Which pressure gives Mg2Sn (antifluorite) a volume per atom of 24.56 Å³ within 0.20 Å³? Calculations with PBEsol in Quantum ESPRESSO answer this. Calculations are available only at 0, 2, 4, 6 and 8 GPa.

A first calculation at 0 GPa returns 25.62 Å³.
The current value is too high. It is known that pressure lowers the volume per atom. Accordingly, 4 GPa comes next and yields 23.69 Å³.
A straight line through the last two results puts the target near 2.2 GPa. We run the nearest available setting, 2 GPa, and get 24.57 Å³.
This meets the target within the tolerance, which ends the search.